**Mean nearest-neighbour distance of TiNbW2C4 (Pmm2) as a function of pressure**

Here the mean nearest-neighbour distance of TiNbW2C4 (Pmm2) should come out at 2.150 Å, within 0.001 Å. The unknown is the pressure. We search for it with PBEsol runs in GPAW. We can only run the calculations at 0, 5, 10 and 15 GPa.

The first run is at 0 GPa. It gives 2.177 Å. The current value is too high. It is known that pressure usually brings the atoms closer together. This points towards 5 GPa, which gives 2.168 Å.

Fit a straight line to the last two points. It meets the target at about 15.0 GPa. So the next run is at 15 GPa, the nearest setting, and gives 2.150 Å. That is close enough to 2.150 Å. The search stops after three runs.